## Searching films that contain nitrogen for a target ionisation energy

Among 15 films that contain nitrogen, we want the one that reaches an ionisation energy of 5.777 eV, within 0.100 eV. We compute the ionisation energy with PBEsol in VASP 6.6.1, one crystal after another.

Earlier calculations already give the mean nearest-neighbour distance of each candidate, so we list them here.

| candidate | crystal structure | film | mean nearest-neighbour distance (Å) |
|---|---|---|---|
| ScAl3N4(010) | Cm | 6.4 Å | 1.854 |
| ScInPN(11-20) | R3m | 7.5 Å | 2.161 |
| YN(001) | – | 7 Å, Y at the surface | 2.350 |
| AlGa2P2N(100) | Imm2 | 3.6 Å | 2.071 |
| GaAlN2(100) | Pca2_1 | 13.6 Å | 1.863 |
| YSc2InN4(100) | I-4m2 | 6.9 Å | 2.219 |
| Sc3Ga2N5(110) | I4/mmm | 8.8 Å | 2.124 |
| ScInN2(11-20) | R-3m | 8.1 Å | 2.173 |
| Ga2PN(11-20) | R3m | 5.3 Å | 2.008 |
| Ga2AsN(110) | C2/m | 3.4 Å | 1.870 |
| AlGaPN(11-20) | P3m1 | 8.6 Å | 1.998 |
| HfWN2O2(010) | Pc | 15.1 Å | 1.921 |
| AlGa2N3(100) | Cmc2_1 | 9.5 Å | 1.877 |
| Sc3AlN4(010) | P2_1/m | 7.7 Å | 2.043 |
| InB3N4(10-10) | – | 9 Å, In at the surface | 1.610 |

We lean on a trend from earlier results. In films that contain nitrogen, the ones with a larger mean nearest-neighbour distance mostly show a lower ionisation energy, and that tells us where to look.

We start with YN(001), and its ionisation energy comes out at 3.224 eV. That is too low, so we pick a crystal with a smaller mean nearest-neighbour distance: GaAlN2(100), at 1.863 Å, which gives 5.737 eV. That is the one we want, so we stop the search after two runs.